**Screening of crystals of space group R3m that contain carbon for a chosen Young's modulus**

This search looks through 9 crystals of space group R3m that contain carbon for a Young's modulus of 435.6 GPa, within 10.0 GPa. I ran PET-OMat-S calculations in UPET 0.3.1 for one candidate after another. From earlier calculations I already have the volume per atom for every candidate, as shown in the following table.

```
candidate,volume per atom (Å³)
Ta3VCrC5,10.32
TiWMoC2,11.83
ZrWMoC2,12.90
Zr3HfC3N,12.73
HfVCN,10.55
HfWMoC2,12.72
SiGe3Sn3C,23.90
Ti3VWC5,10.00
HfSi3Ge2C2,15.16
```

To choose among the candidates, I rely on earlier results for crystals of space group R3m that contain carbon, which show that those with a larger volume per atom mostly have a lower Young's modulus.

My first calculation was for Zr3HfC3N. It gave 391.9 GPa.

Since the value falls short of the target, I took TiWMoC2, whose volume per atom is smaller at 11.83 Å³. The result was 301.5 GPa.

The result for TiWMoC2 moved away from the target, against the rule of thumb, so volume per atom alone does not settle the matter. I continued the search. Since the value falls short of the target, I took Ti3VWC5, whose volume per atom is smaller at 10.00 Å³. The result was 439.6 GPa.

This is the crystal the search was meant to find, and no further candidates need checking.